**Sc2AlGaO6 (Cm): solving for the biaxial strain in the (100) plane that yields a given band gap**

At what biaxial strain in the (100) plane does Sc2AlGaO6 (Cm) reach a band gap of 3.52 eV, to within 0.02 eV? To find out, we run PBEsol calculations in Quantum ESPRESSO at several settings. The set of settings that can be run is fixed to 0, +1.2, +2.4 and +3.6 %.

Running at 0 % first, we obtain 3.92 eV. With the first run at the end of the range already too high, every remaining candidate lies on one side. The workflow picks +1.2 % and obtains 3.82 eV. We are getting closer but are not there yet, so we continue to +3.6 % and obtain 3.53 eV. This meets the target within the tolerance. The search took three runs in total.